The question here was which of the 8 films that contain tellurium reaches an ionisation energy of 4.596 eV to within 0.010 eV. I used PBE in VASP and calculated the candidates one after the other. All structures were taken from an earlier relaxation with LDA. The following table shows the band gap of the candidates, as known from earlier calculations.

```
candidate        crystal structure    film  band gap (eV)
Pb3TeSeS(11-20)               P3m1   8.6 Å           1.03
Cs2TeCl6(111)                Fm-3m  11.6 Å           2.51
InCuTe2(110)                 I-42d   8.7 Å           0.83
MgSnTeS(11-20)                 R3m   6.1 Å           1.43
Pb2TeSe(11-20)                R-3m   4.4 Å           1.27
InTlTe2(101)                I4/mcm   5.4 Å           0.96
PbTe(110)                rock salt  13.5 Å           0.68
ZnHg4Te5(100)                 Imm2   4.5 Å           1.50
```

I chose the next candidate based on earlier results for films that contain tellurium, where a larger band gap usually comes with a higher ionisation energy.

I began the search with Cs2TeCl6(111) and obtained 5.933 eV. To bring the result down, I went to InCuTe2(110), which has a smaller band gap (0.83 eV). Its result was 4.595 eV. I took this crystal as the answer, having made two runs.